This search concerns SnBiSbTe4 (single layer): which biaxial strain in its plane gives an ionisation energy of 5.214 eV, within 0.020 eV? Each run is a PBEsol calculation in VASP. We can only run the calculations at -1.5, 0, +1.5 and +3 %.

Run one is at 0 %. It gives 4.999 eV.

That is too low. One run does not show which way to go, so a second run follows at +3 %. It gives 5.211 eV. This is within the tolerance, so the search ends here.